Our task is to find the biaxial strain in the (0001) plane at which CrFe3Co2O8 (R-3m) has an in-plane stress of 3.6 GPa, within 0.4 GPa. Calculations with PBE, run in VASP, will answer it. We can carry out runs at -1.5, -0.75, +0.75 and +1.5 % and at no other settings.

Starting at +0.75 %, we find 1.9 GPa. So far the value is too low. Physics gives a clear hint here: more stretching needs more tensile stress. Following that hint, we move to +1.5 % and obtain 3.8 GPa. This result lies within the tolerance, which completes the search. Interpolation between the runs places exactly 3.6 GPa at about +1.421 %.